# Finding the biaxial strain in the (11-20) plane that gives MgCdSe2 (P3m1) the wanted volume per atom

The aim is to locate the biaxial strain in the (11-20) plane for which MgCdSe2 (P3m1) has a volume per atom of 28.021 Å³, accurate to 0.030 Å³, and GPAW 26.7.0 calculations at the PBE level serve this purpose. It should be kept in mind that the available settings are limited to -0.75, 0, +0.75 and +1.5 %.

The opening run is made at 0 % and returns 28.222 Å³.
The result so far was too high, and since stretching a crystal usually gives it more volume, the next run used -0.75 %, which gave 28.020 Å³.
Since this meets the target of 28.021 Å³ within the tolerance, the search ended here, having required two runs in all.
Interpolated between the runs, the setting for a value of precisely 28.021 Å³ is about -0.746 %.